This report follows a search among 9 point defects in crystals that contain sulfur. The target is a change in volume per atom of −1.278 % within 0.100 %, and we calculate each candidate with PBE+D3(BJ) in VASP. The table shows the distance to the site's neighbours of every candidate, taken from earlier calculations.

```
candidate    crystal structure                                          defect  mean distance to neighbours (Å)
Zr2Pt3Se8S2              P-3m1                      Br-doped, cell of 45 atoms                           2.8357
MoSnS4                   P-6m2                                          25% In                           2.5728
GaInS2                   P-6m2                                          25% Cd                           2.5473
HfTiSe3S                  P3m1                      As-doped, cell of 24 atoms                           2.5545
PtSnSe3S                  P3m1                      Sb-doped, cell of 24 atoms                           2.8662
Hf2Sn2Se5S3                 Pm                      Bi-doped, cell of 24 atoms                           3.1595
Al2SeS                   P-6m2                       C-doped, cell of 32 atoms                           1.9995
ZrTiSe2S2                 P3m1  25% As, −3% biaxial strain in the (0001) plane                           2.7846
VWTe2S2                  P-6m2                      Cr-doped, cell of 24 atoms                           2.6272
```

Among point defects in crystals that contain sulfur, a larger distance to the site's neighbours mostly goes with a larger change in volume per atom, according to earlier results. The search uses this to pick candidates. First we calculate Sb-doped PtSnSe3S and obtain 0.499 %. To bring the value down, we take As-doped HfTiSe3S, a crystal with a smaller distance to the site's neighbours of 2.5545 Å. The result is −0.912 %. By linear estimate from the last two results, the target lies near a distance to the site's neighbours of 2.4736 Å. The closest remaining candidate, GaInS2 with 25% Cd at 2.5473 Å, gives −1.049 %. The result is too high, so we move to a crystal with a smaller distance to the site's neighbours: C-doped Al2SeS, with 1.9995 Å. It gives −2.955 %. With four runs complete, we find no crystal that meets the goal of −1.278 %. The data and the guiding rule call for a distance to the site's neighbours from 1.9995 Å to 2.5473 Å, and no untried candidate lies in that window. The closest we get is −1.049 %, for GaInS2 with 25% Cd.